## Finding a chosen maximum zone-centre phonon frequency without LO shift among crystals of two elements

Among 13 crystals of two elements, one is wanted with a maximum zone-centre phonon frequency without LO shift of 186 cm⁻¹, give or take 40 cm⁻¹. The maximum zone-centre phonon frequency without LO shift comes from PBEsol calculations in VASP, run for one candidate at a time.

The table below gives the known mean atomic mass for each candidate.

| candidate | mean atomic mass (u) |
|---|---|
| SiO2 (P1) | 20.03 |
| Co2Pd (P-3m1) | 74.76 |
| AlPt (P4/mmm) | 111.03 |
| Ni4Re (I4/m) | 84.20 |
| Sb2Te3 (I4_1md) | 125.26 |
| Ca2Bi (I4/mmm) | 96.38 |
| BN (wurtzite) | 12.41 |
| GaAs (R-3m) | 72.32 |
| CrAl3 (Cu3Au type) | 33.24 |
| MgPd3 (Cu3Au type) | 85.89 |
| SrHg (CsCl type) | 144.11 |
| MgO (wurtzite) | 20.15 |
| PbF2 (Pnma) | 81.73 |

Among crystals of two elements, a higher mean atomic mass has mostly gone with a lower maximum zone-centre phonon frequency without LO shift in earlier results. That is a useful guide for picking the next candidate.

The first candidate is GaAs, and its maximum zone-centre phonon frequency without LO shift comes out as 273 cm⁻¹. Since the result is above the target, a crystal with a higher mean atomic mass comes next. Ni4Re, at 84.20 u, gives 285 cm⁻¹. With Ni4Re, the result went the wrong way. The mean atomic mass alone does not decide the outcome, and the search carries on. To bring the value down, a crystal with a higher mean atomic mass is needed. Ca2Bi, with a mean atomic mass of 96.38 u, gives 216 cm⁻¹. That is close enough to 186 cm⁻¹, which makes this the crystal the search was after.